To locate the uniaxial strain along z at which PtS2 (CdI2 type) attains a volume per atom of 16.38 Å³ within 0.02 Å³, we performed PBEsol calculations in the unnamed plane-wave code at several settings. The setup permits computations at -3, -2, -1.5, -1, -0.5, 0, +0.5, +1, +2, +2.5 and +3 %, and no further settings are included in the series.

We begin at +2.5 %, where the calculation yields 16.43 Å³. As the current result is too high and stretching a crystal usually gives it more volume, the search continues on the side this indicates, with +0.5 %. That run gives 16.11 Å³.

A straight line through the last two runs reaches the target at about +2.19 %. The nearest available setting is +2 %, and there the calculation gives 16.35 Å³. The search ends without a setting that satisfies the tolerance. Settings +2 % and +2.5 % are neighbours and their results enclose the target of 16.38 Å³, yet both miss it by more than allowed. Interpolating linearly between them places the target near +2.19 %, while the closest actual result, 16.35 Å³, belongs to +2 %.